Among 13 crystals of three elements, one with a maximum zone-centre phonon frequency without LO shift of 223.2 cm⁻¹ within 20.0 cm⁻¹ is sought. PBE+D3 calculations in CP2K 2026.2, one candidate at a time.

Earlier calculations give the volume per atom of each candidate:

\begin{tabular}{lr}
\hline
candidate & volume per atom (Å³) \\
\hline
BiSbS3 (R3m) & 25.22 \\
BaCu2S2 (I4/mmm) & 19.04 \\
Cd3Te2Se (P3m1) & 33.11 \\
GaAlN2 (P3m1) & 11.09 \\
GaBP2 (R3m) & 15.86 \\
GaAlP2 (P3m1) & 20.63 \\
ZnSnBr6 (R3) & 29.93 \\
ZnSnN2 (P3m1) & 14.12 \\
SiSn3C4 (P-43m) & 14.74 \\
InCuTe2 (I-42d) & 30.47 \\
SiPbP2 (P3m1) & 26.19 \\
SiPbC2 (P6\_3mc) & 14.41 \\
Al4SbAs3 (P-43m) & 24.82 \\
\hline
\end{tabular}

Earlier results for crystals of three elements show that a larger volume per atom mostly goes with a lower maximum zone-centre phonon frequency without LO shift. This guides the choice of candidates.

First candidate: BiSbS3, 273.8 cm⁻¹.

The result is too high, which points to a larger volume per atom. The next candidate is therefore SiPbP2, with a volume per atom of 26.19 Å³, and it gives 522.2 cm⁻¹.

For SiPbP2 the value went the wrong way, so volume per atom is not the only factor. Continuing. To bring the value down toward the target, a crystal with a larger volume per atom is chosen next: InCuTe2, at 30.47 Å³, which gives 199.6 cm⁻¹.

A straight line through the last two results gives a volume per atom of about 30.16 Å³. The nearest candidate left, ZnSnBr6 with 29.93 Å³, gives 215.4 cm⁻¹.

Match found after four runs: this crystal meets 223.2 cm⁻¹ within tolerance.